The biaxial strain in the (110) plane at which Ag4Cl3F (P4/mmm) attains a specified strain normal to the plane

The strain normal to the plane of Ag4Cl3F (P4/mmm) is to be brought to -0.6 %, within 0.1 %, by adjusting the biaxial strain in the (110) plane. All runs use PBEsol in VASP. Results can be obtained at -1, -0.5, +0.5 and +1 %. Intermediate or additional settings are not available.

The first run, at -0.5 %, gives 0.6 %.

At this stage the result is too high. It is known that a crystal that is stretched in a plane usually gets thinner across it. The search therefore moves to +1 %, where the value is -1.2 %.

A straight line through the last two runs reaches the target at about +0.50 %. The nearest available setting, +0.5 %, gives -0.6 %.

With this result inside the tolerance, the search stops.